The aim was to find, among 9 crystals that contain boron, one whose minimum direct gap is 8.83 eV to within 0.30 eV, calculating candidates one after another with PBE in the unnamed plane-wave code. Below, each candidate is shown with its known mean atomic mass.

| candidate | structure | mean atomic mass (u) |
|---|---|---|
| BP | P4_2/mnm | 20.89 |
| BP | zinc blende | 20.89 |
| BAs | P4_2/mnm | 42.87 |
| BiB | zinc blende | 109.89 |
| BAs | zinc blende | 42.87 |
| BN | zinc blende | 12.41 |
| BAs | P6_422 | 42.87 |
| BN | Pm-3n | 12.41 |
| BN | wurtzite | 12.41 |

Since crystals that contain boron with a higher mean atomic mass have mostly shown a smaller minimum direct gap in earlier results, the candidates are chosen with this in mind. The search began with BP (zinc blende), with a result of 3.39 eV. Too low, so a lower mean atomic mass was needed next. BN (zinc blende), with a mean atomic mass of 12.41 u, yields 8.79 eV. That is close enough to the target, 8.83 eV, and the search ends with this crystal after two runs.